Runs with r2SCAN in the unnamed plane-wave code search for the share of As replaced by Sb that brings the band gap of ZnGaAsS (R3m) to 1.1 eV, within 0.1 eV. Runs are possible only at 0, 33.3, 66.7 and 100 %.

Run one: 100 %, giving 0.2 eV. Run one took an extreme setting and fell short. Settings on one side are all that is left. Trying 33.3 % gives 1.1 eV. That is within the tolerance of the target, so the search ends.